Effective hole mass of crystals that contain hafnium: search for a target value

Among 13 crystals that contain hafnium, one with an effective hole mass of 2.7 mₑ, to within 0.1 mₑ, is sought. Each candidate is calculated in turn with revTPSS in VASP 6.6.1. Earlier calculations provide the band gap of all candidates. They are listed here.

| candidate | band gap (eV) |
|---|---|
| Hf2SiGeO8 (Imm2) | 2.4 |
| HfGeO4 (P-42_1m) | 2.5 |
| KScHf2O6 (Amm2) | 3.5 |
| HfSiO4 (I4_1/amd) | 5.5 |
| HfGeO4 (I4_1/amd) | 4.3 |
| BaHfAl2O6 (I-42m) | 3.4 |
| HfSnO4 (I4_1/a) | 3.1 |
| HfSi2GeO8 (Pmmm) | 1.8 |
| HfSiSn2O8 (Cmmm) | 2.2 |
| HfSnPb2O6 (P4/mmm) | 2.4 |
| Hf2SiGeO8 (I-4m2) | 4.9 |
| ZrHf2TiO8 (I-42m) | 3.4 |
| HfGeO4 (R-3m) | 1.5 |

Earlier results for crystals that contain hafnium show that those with a larger band gap mostly have a larger effective hole mass. This trend guided the choice of candidates.

1. For Hf2SiGeO8 (Imm2), the first candidate, the effective hole mass comes out as 1.7 mₑ.
2. The target lies above this value, so Hf2SiGeO8 (I-4m2), at a larger band gap of 4.9 eV, is calculated next: 2.7 mₑ.

The crystal matches the target of 2.7 mₑ. The search ends after two runs.